Goal for Ni (fcc): find the share of Ni replaced by Pt that gives a net spin moment per atom of 0.599 μB, to within 0.020 μB. Runs are done in FLEUR MaX-R8.1 at the PBE level. Before these calculations, all structures had been relaxed using PBEsol. Calculations are limited to 0, 25, 50 and 75 %.

The first setting tried is 75 %, which gives 0.239 μB. First run used the outermost setting, and the value was too low. That leaves settings on one side only. Next: 25 %, which gives 0.589 μB. That is within the tolerance of the target, so the search stops here.